Finding the biaxial strain in the (001) plane that gives Sr2ZrSnO6 (C2/m) the wanted mean nearest-neighbour distance

Our question is this: which biaxial strain in the (001) plane brings the mean nearest-neighbour distance of Sr2ZrSnO6 (C2/m) to 2.154 Å, to within 0.001 Å? To find out, we run calculations with rigid-ion Morse in LAMMPS. One practical point before we go on: calculations can be done only at -0.75, 0, +0.75 and +1.5 %.

Our first run is at 0 %. It gives 2.159 Å.

Our result is too high, so we need to move the setting. We know that stretching a crystal usually moves its atoms apart. That points us to -0.75 %, which gives 2.153 Å.

We have hit the target of 2.154 Å closely enough, so no more runs are needed. In total the search took two runs.

Between the runs, the value should pass 2.154 Å at about -0.625 %, if we interpolate.